Calculations with optB88-vdW in CP2K, made one candidate at a time, are used to find which of 11 crystals that contain tantalum reaches a density of states near the Fermi level of 0.55 states/eV per atom, within 0.02 states/eV per atom.

Earlier calculations already give the volume per atom of each candidate, as the table below shows.

```
candidate  structure  volume per atom (Å³)
Zr2TaNbN4       Pmm2                  11.5
Ta3Mo2          R-3m                  17.1
TaS2       CdI2 type                  19.7
TaNbP2          Pmm2                  16.2
TaAs         WC type                  17.8
TaSiC2         P-4m2                  12.5
TiTaSi        P4/nmm                  16.7
Ta2W3Mo         Cmm2                  16.7
Ta5Nb           Pmmm                  18.5
TaNbN2         P-3m1                  11.0
TaN          WC type                  10.9
```

Previous results for crystals that contain tantalum suggest a useful rule: where the volume per atom is larger, the density of states near the Fermi level is mostly higher too. The search makes use of this.

The search opens with Zr2TaNbN4, and the result is 0.34 states/eV per atom. Since the value is below the target, a crystal with a larger volume per atom comes next. TaSiC2, whose volume per atom is 12.5 Å³, yields 0.54 states/eV per atom. This crystal is the one the search set out to find.